It is to be found which of 12 crystals of space group Immm reaches a formation energy of -1.3659 eV/atom to within 0.0900 eV/atom. For this, PBE calculations in SIESTA are run on one candidate at a time. The following table lists the volume per atom of the candidates, taken from earlier calculations.

```
candidate  volume per atom (Å³)
Nb3V2CN4                  10.21
Si2GeSnO8                  9.70
Pt2Os                     15.07
Zr2NbO6                   11.02
Zr2Nb3CN4                 11.53
CoPd2Si6                  15.18
TiV3O8                    10.16
Ti2VC3                     9.78
CoIr2Si6                  14.80
Ca2Ni3O5                  11.37
CoPt2Si6                  15.23
SiSn3S8                   23.12
```

Among crystals of space group Immm, a larger volume per atom has mostly been found together with a higher formation energy in earlier results. The choice of the next candidate is guided by this. A first calculation was made for CoPt2Si6, giving -0.4093 eV/atom. The last result lies above the target, which points to a crystal with a smaller volume per atom. Zr2Nb3CN4, at 11.53 Å³, produces -1.3371 eV/atom. With this result, the crystal sought is identified, and the search is stopped.